The task is to find which of 13 crystals that contain strontium has an effective hole mass of 0.342 mₑ, within 0.080 mₑ. The effective hole mass is computed with PBEsol in VASP, one candidate at a time. The minimum direct gaps of the candidates, known from earlier calculations, are as follows:

| candidate | structure | minimum direct gap (eV) |
|---|---|---|
| SrTiO3 | P6_3/mmc | 1.8 |
| BaSrNb4O12 | P2/m | 3.7 |
| SrAs2C | R-3m | 0.6 |
| Sr2PCl | R-3m | 1.4 |
| SrTi2PbO6 | P-6m2 | 1.6 |
| SrMgSe2 | P4/mmm | 0.9 |
| SrHfS3 | cubic perovskite | 1.0 |
| SrCl2 | fluorite | 5.3 |
| SrSc2TiO6 | Imm2 | 2.9 |
| Sr2Hf2TeO5 | I422 | 1.7 |
| SrCaSb4O12 | P-31m | 3.0 |
| SrGe6N8 | Imm2 | 3.2 |
| SrZrGa2O6 | R32 | 3.3 |

Among crystals that contain strontium, a larger minimum direct gap has mostly gone with a larger effective hole mass in earlier results, and this guides which candidate to try next.

1. Run 1: SrGe6N8, giving 1.311 mₑ.
2. That is above the target, so the next candidate should have a smaller minimum direct gap: SrTiO3, whose minimum direct gap is 1.8 eV. It gives 1.442 mₑ.
3. The result for SrTiO3 moved away from the target, against the rule of thumb, so minimum direct gap is not all that counts. The search continues. To bring the value down toward the target, we try a smaller minimum direct gap. SrAs2C, at 0.6 eV, gives 0.181 mₑ.
4. A straight line through the last two results suggests a minimum direct gap near 0.8 eV. SrMgSe2, at 0.9 eV, is the nearest remaining candidate and yields 0.297 mₑ.

SrMgSe2, at 0.297 mₑ, is close enough to 0.342 mₑ, and the search ends.